For B2SbP (R3m), the mean nearest-neighbour distance is to reach 2.031 Å, within 0.001 Å. The biaxial strain in the (0001) plane needed for this is found with revPBE+D3(BJ)+SOC calculations in VASP 6.6.1. The available runs are limited to 0, +1, +2 and +3 %.

The first setting is 0 %. It gives 2.011 Å. The next run uses +1 % and gives 2.021 Å. This choice follows from the last result, which was too low, and from the fact that stretching a crystal usually moves its atoms apart. A straight line through the last two points crosses the target at about +2.0 %. The run at +2 %, the nearest setting, gives 2.031 Å. With this, the target is reached. Three runs were needed in total.